Locating the biaxial strain in the (10-10) plane at which HfGaCo (P-62m) reaches a set mean nearest-neighbour distance

The task is to find the biaxial strain in the (10-10) plane that puts the mean nearest-neighbour distance of HfGaCo (P-62m) at 2.51 Å, with a tolerance of 0.01 Å. We calculate with PBEsol, using VASP. The available settings are -4.5, -3, -1.5 and 0 %. There are no runs at any other setting.

Starting point: 0 %, which gives 2.53 Å. Current value: too high. The physics says that stretching a crystal usually moves its atoms apart, so the next setting is −3 %, and it yields 2.48 Å.

On a straight line through the last two results, the target sits at about −1.2 %. At −1.5 %, the nearest setting, we get 2.51 Å. Inside the tolerance. The search finishes after three runs.